## Finding the biaxial strain in the (11-20) plane that gives LaCeCu2Sn2 (P-3m1) a target density

The task is to find the biaxial strain in the (11-20) plane at which the density of LaCeCu2Sn2 (P-3m1) reaches 7.11 g/cm³, within 0.03 g/cm³. Each run is a MACE-MPA-0 calculation in MACE 0.3.16. Only the settings -1.5, 0, +1.5 and +3 % are supported for runs.

At 0 %, the first run yields 7.30 g/cm³. +1.5 % is chosen next because the value is too high and stretching a crystal usually lowers its density. The calculation returns 7.16 g/cm³. The last step was in the right direction but short of the target. The run at +3 % yields 7.02 g/cm³. Between +1.5 % and +3 % the result passes the target of 7.11 g/cm³, but both values stay outside the tolerance and no further setting is available. The best result is 7.16 g/cm³, at +1.5 %. A straight line through the two results reaches the target at about +2.0 %.